Searching crystals that contain oxygen for a target minimum direct gap

Which of 11 crystals that contain oxygen has a minimum direct gap of 3.01 eV, within 0.10 eV? The minimum direct gap is calculated for one candidate at a time. The calculations use PBE in SIESTA.

The table below shows the formation energy for each candidate. These values come from earlier calculations.

| candidate | formation energy (eV/atom) |
|---|---|
| Mg2HfSnO6 (I4/m) | -2.3054 |
| KYTi2O6 (P4/mmm) | -3.1654 |
| LiCoPO4 (R-3) | -1.8147 |
| ScAlO3 (R32) | -3.3227 |
| Ba3Zr2HfO9 (P4/mmm) | -3.4153 |
| ZnBeO2 (P3m1) | -1.9710 |
| BaZrAl2O6 (I-42m) | -2.9685 |
| Ge2N2O (Imm2) | -0.4460 |
| Ba2TaGaO6 (P4/mmm) | -2.7761 |
| Zr2HfGeO8 (Pmm2) | -2.8450 |
| MgZn4CdO6 (P2/m) | -1.5732 |

Earlier results cover crystals that contain oxygen. In them, the minimum direct gap is mostly smaller where the formation energy is higher. This helps decide which candidate to try.

1. The search begins with ZnBeO2. The minimum direct gap is 1.19 eV.
2. Too low. The next candidate needs a lower formation energy. That is ScAlO3, at -3.3227 eV/atom. Its result is 4.40 eV.
3. Draw a straight line through the last two results. It reaches the target near a formation energy of -2.7374 eV/atom. The closest remaining candidate is Ba2TaGaO6, with -2.7761 eV/atom. Its result is 1.74 eV.
4. A straight line through the last two results puts the target at a formation energy of about -3.0371 eV/atom. Among the crystals left, BaZrAl2O6 comes nearest, at -2.9685 eV/atom. It gives 2.99 eV.

The value lies within the tolerance. The crystal we wanted has been found.